Calculations with PBEsol in GPAW are used to locate the biaxial strain in the (001) plane at which Si4GeC3 (P-43m) has a volume per atom of 12.82 Å³, within 0.02 Å³. Calculations are available only at 0, +1, +2 and +3 %.

The first run, at +2 %, gives 12.98 Å³. It is known that stretching a crystal usually gives it more volume. Given a result that is too high, the search continued with 0 %, which gave 12.68 Å³. From a linear estimate through the last two points, the target lies at about +0.9 %. The next run therefore uses +1 % and gives 12.83 Å³. The value falls within the tolerance, which ends the search after three runs.